Selection of a crystal from crystals of three elements by its volume per atom

For 13 crystals of three elements, the aim is to find one with a volume per atom of 15.069 Å³ (tolerance 0.700 Å³). The volume per atom was obtained one candidate at a time, using PBE in Quantum ESPRESSO 7.5. The known values of mean atomic mass for all candidates are given in the following table.

```
candidate         mean atomic mass (u)
ZrHgN2 (R-3m)                       80
InCuTe2 (P3m1)                     108
NbNi6Mo (P-6m2)                     68
Nb2Co3Ag (R-3m)                     78
TiNb3N4 (P-6m2)                     48
Al7Sb4P3 (C2)                       55
Li7Ag2N3 (R-3m)                     26
Pb3SeS2 (I4/mmm)                   127
SrInN (P4_2/mmc)                    72
AlHO2 (Pa-3)                        15
HfTiB2 (P2_1/m)                     62
TaNbO4 (Cmmm)                       56
SrZrO3 (P4mm)                       45
```

Since earlier results for crystals of three elements show that a larger volume per atom is mostly found together with a higher mean atomic mass, the candidates were chosen accordingly.

1. The first candidate is InCuTe2, for which a volume per atom of 31.251 Å³ is obtained.
2. To bring the result down, SrZrO3 was tried, having a lower mean atomic mass of 45 u. It gives 14.629 Å³.

With the target of 15.069 Å³ matched within tolerance, the search ends at this crystal after two runs.